### Finding the strain along [001] under uniaxial stress that gives Al (fcc) a chosen c-axis product of resistivity and mean free path

For Al (fcc), the c-axis product of resistivity and mean free path should reach 4.98 ×10⁻¹⁶ Ω m², within 0.02 ×10⁻¹⁶ Ω m². The task is to find the strain along [001] under uniaxial stress at which this happens. Each run is a PBE calculation in VASP. The set of possible settings is -2, -1, +1 and +2 %, and no others can be run.

At -1 %, the first run gives 5.14 ×10⁻¹⁶ Ω m². The result is above the target. With only one run, the direction is not yet known. A second run at -2 % gives 5.24 ×10⁻¹⁶ Ω m².

I drew a straight line through the last two results. It meets the target at about +0.6 %. The nearest setting is +1 %, which gives 4.99 ×10⁻¹⁶ Ω m². The result matches 4.98 ×10⁻¹⁶ Ω m² within the tolerance. So the search stops after three runs.